### Finding the biaxial strain in the (0001) plane that gives K4TaInCl12 (R-3m) the wanted in-plane stress

The question is simple to state: what biaxial strain in the (0001) plane gives K4TaInCl12 (R-3m) an in-plane stress of −0.990 GPa, to within 0.080 GPa? Calculations with PBEsol in GPAW provide the answer. The settings at which I am able to carry out runs are -3, -1.5, +1.5 and +3 %.

At −1.5 % the calculation gives −0.436 GPa.
My result is too high at this point. Since more stretching needs more tensile stress, the next setting should be −3 %. It gives −1.005 GPa.
This result lies within the tolerance of the target value, so no further run is needed.